## Which of the crystals that contain magnesium comes closest to the target shear modulus

Our aim was to identify, among 11 crystals that contain magnesium, a crystal with a shear modulus of 11 GPa to within 2 GPa. Each candidate's shear modulus was calculated in turn with PBE in the unnamed code. Earlier calculations have already given the formation energy for every candidate, and these values are collected in the following table.

| candidate | structure | formation energy (eV/atom) |
|---|---|---|
| Mg3ZnSn2O8 | R-3m | -2.0161 |
| Mg6TeSe4S | P3m1 | -1.2066 |
| Mg3ZnO4 | P2/m | -2.3338 |
| MgZnGe2O6 | R3 | -1.8161 |
| MgSi2SnO7 | C2 | -2.4509 |
| La4Mg3Zn | Im-3m | -0.1469 |
| MgMnTe2 | P-4m2 | -0.5051 |
| MgIn3 | I4/mmm | -0.0415 |
| MgZn2Se3 | P3m1 | -0.8797 |
| MgZnGe4O10 | Amm2 | -1.6636 |
| MgGe2O5 | Cmcm | -1.8481 |

The selection was guided by the trend seen earlier for crystals that contain magnesium, in which a higher formation energy mostly comes with a lower shear modulus.

Our starting point was MgZn2Se3, for which the calculation gave 22 GPa. Since the value lay above the target, the next candidate was MgMnTe2, which has a higher formation energy of -0.5051 eV/atom, and its calculation returned 12 GPa. This is the crystal that was sought, so the search ended here after two runs.